Task for AlCl3 (single layer): tune the biaxial strain in its plane until the ionisation energy hits 8.443 eV, within 0.007 eV. All runs use r2SCAN in GPAW. The only settings we can calculate are 0, +1, +2 and +3 %.

At 0 % the calculation returns 8.307 eV. Since the first run already uses an extreme setting and its value is too low, the search can only move one way. +2 % is next and gives 8.398 eV. A straight line through the last two runs reaches the target at about +3.0 %. The nearest available setting is +3 %, and it gives 8.442 eV. The result falls within the tolerance, and the search ends.